Task: search 10 crystals of three elements for a minimum direct gap of 1.73 eV within 0.06 eV, running LDA in GPAW for one candidate at a time. The candidates, with their known mean atomic mass:

| candidate | structure | mean atomic mass (u) |
|---|---|---|
| SrCd2As2 | P-3m1 | 92.5 |
| LiBeAs | P4/nmm | 30.3 |
| SnSeS | P6_3mc | 76.6 |
| Al4AsP3 | Amm2 | 34.5 |
| Nb3Al3N8 | P-6 | 33.7 |
| AlIn2Sb3 | Imm2 | 103.7 |
| AlGa2N3 | I-4m2 | 34.7 |
| Ga4TeSe3 | P3m1 | 80.4 |
| NaLi2As | Heusler | 27.9 |
| CaCd2P2 | P-3m1 | 65.4 |

Earlier results for crystals of three elements show that a higher mean atomic mass mostly goes with a smaller minimum direct gap. This guides the choice. We start with LiBeAs: 1.30 eV. Too low, so the next pick has a lower mean atomic mass: NaLi2As, 27.9 u, giving 1.77 eV. Its value matches 1.73 eV within the tolerance, so this is the crystal looked for.